Here the search runs over 11 crystals of space group Cmm2, seeking a bulk modulus of 239 GPa within 7 GPa. We compute one candidate at a time, with MACE-MPA-0+D3(BJ) in MACE. The mean nearest-neighbour distance of each candidate is known from earlier calculations and is listed below.

```
candidate    mean nearest-neighbour distance (Å)
Si2GeSnO8                                  1.819
ZrHfGe2O8                                  1.942
SiGe2SnO8                                  1.857
MgCd3Se2S2                                 2.520
HfGe2SnO8                                  1.938
NbCu3Te2S2                                 2.396
ZrHfSn2O8                                  2.082
YAlGa2N4                                   1.958
Al2Ga2SbAs3                                2.484
BeCd3Se2S2                                 2.318
ZnCd3Te2Se2                                2.603
```

The choice is guided by what earlier results show for crystals of space group Cmm2, namely that a larger mean nearest-neighbour distance mostly comes with a lower bulk modulus.

We calculate YAlGa2N4 first and obtain 149 GPa. That is too low, so next we take a crystal with a smaller mean nearest-neighbour distance: Si2GeSnO8, whose mean nearest-neighbour distance is 1.819 Å. It gives 244 GPa. Since the result lies within the tolerance, this is the crystal sought and no further candidates need checking.